Density of SnS2 (Fd-3m) as a function of pressure

The aim of this series of runs is to find the pressure at which the density of SnS2 (Fd-3m) reaches 4.531 g/cm³, within 0.010 g/cm³. Each run is an r2SCAN calculation in VASP 6.6.1. The settings available for runs are 0, 1, 2 and 3 GPa, and each run uses exactly one of them.

The first run, at 0 GPa, gives 4.279 g/cm³. The value so far was too low, and since pressure raises the density, the search moved to 2 GPa, which gave 4.456 g/cm³.

From a straight line through the previous two points, the target should lie at about 2.8 GPa. The run at 3 GPa, the closest setting available, returns 4.537 g/cm³. This is within the tolerance of the target, so the search ended here after three runs.

All of the runs discussed so far are collected in the following table, in the order in which they were made.

```
pressure (GPa),density (g/cm³)
0,4.279
2,4.456
3,4.537
```